# Finding the pressure at which Al2CuAuSe4 (I-4) reaches a given band gap

At which pressure does the band gap of Al2CuAuSe4 (I-4) reach 0.58 eV, within 0.01 eV? Calculations with PBEsol in Quantum ESPRESSO answer this. No setting other than 0, 1, 2 and 4 GPa can be run.

The first run, at 0 GPa, gives 0.52 eV. With the first run at an extreme setting and its value too low, the search can only continue to one side. 1 GPa gives 0.58 eV. That is within tolerance, so no further run is needed. The search took two runs.